# Which of the crystals that contain bismuth has the wanted band gap

The target is a band gap of 3.54 eV, within 0.20 eV. There are 15 crystals that contain bismuth to choose from. Candidates are calculated one by one, using HSE06 in VASP. The crystal structures were relaxed beforehand with PBE.

No calculation is needed for the mean atomic mass. It is known for every candidate, as listed.

| candidate | mean atomic mass (u) |
|---|---|
| TaBiO4 (Pbcn) | 76 |
| ScBiO3 (cubic perovskite) | 60 |
| Sn3Bi2 (P-3m1) | 155 |
| Sc2AlBiO6 (R3) | 42 |
| NaTi2BiO6 (C2/m) | 42 |
| YBi (rock salt) | 149 |
| Fe3Bi3S8 (R-3m) | 75 |
| NaBiS2 (R-3m) | 74 |
| SnPbBi2O6 (R-3) | 84 |
| Cr2BiSbO6 (R3) | 53 |
| Sr2Pb2Bi3Cl3 (Cm) | 132 |
| Sc2BiN3 (Immm) | 57 |
| GaInBi2O6 (P-6m2) | 70 |
| Cs5Sr2BiSb2 (I4mm) | 129 |
| Ga2InBiO6 (R3) | 56 |

The choice is guided by earlier results. In crystals that contain bismuth, the mean atomic mass and the band gap mostly move in opposite directions. A higher mean atomic mass points to a smaller band gap. The first candidate is YBi. Its band gap comes out at 0.00 eV. The value falls short. So the search moves to a lower mean atomic mass. Next is Sc2BiN3, with 57 u. It yields 1.17 eV. Too low. The next candidate needs a lower mean atomic mass. That is Sc2AlBiO6, at 42 u. Its result is 3.63 eV. The value lies within the tolerance. The crystal we wanted has been found.